# Setting the lattice parameter c of LaHfNO2 (Pmma) by adjusting the pressure

Using MACE-MPA-0+D3(BJ) as run in MACE 0.3.16, calculations are performed for LaHfNO2 (Pmma) at several values of the pressure until its lattice parameter c lies within 0.0050 Å of 5.9012 Å. Runs can be carried out only at 0, 3, 6, 9 and 12 GPa, so the answer has to be found among these settings.

The search begins at 0 GPa, where the result is 5.9293 Å.

So far the value is too high. Since pressure usually shortens the lattice parameters, the next setting should lie on the side that corrects this, and 3 GPa was chosen. It gave 5.9005 Å.

This is close enough to the target to end the search, which took two runs in total.